For WMo2 (CdI2 type), the aim is a uniaxial stress of -4.02 GPa, within 0.70 GPa. The question is what strain along [0001] under uniaxial stress gets there, and PBEsol calculations in the unnamed code answer it. The calculations can only be run at a fixed set of settings: -2.4, -1.2, +1.2 and +2.4 %.

To begin with, a calculation at +1.2 % yields 3.48 GPa. The result so far is too high, and physics points the way: more stretching needs more tensile stress. Moving accordingly to -2.4 % gives -8.05 GPa.

A straight line through the last two runs reaches the target at about -1.1 %. The nearest available setting is -1.2 %, which gives -3.84 GPa. This lands close enough to the target of -4.02 GPa, and the search stops there.